Problem: at which biaxial strain in the (0001) plane does the volume per atom of CrNi3 (R-3m) reach 11.085 Å³, within 0.040 Å³? I answer this with MEAM calculations in LAMMPS 22 Jul 2025. I can only carry out calculations at -3.6, -2.4, -1.2 and 0 % and at no other setting.

The first run, at 0 %, gives 11.201 Å³.
The result is too high. I know that stretching a crystal usually gives it more volume, so the next setting is -2.4 %. It gives 10.816 Å³.
The straight line through the last two runs crosses the target at about -0.7 %. I therefore calculate at -1.2 %, the nearest setting, which yields 11.012 Å³.
No setting meets the tolerance. -1.2 % and 0 % are neighbours and bracket the target of 11.085 Å³, yet both miss it. I take -1.2 % as the closest, with 11.012 Å³, and note that linear interpolation puts the target at about -0.7 %.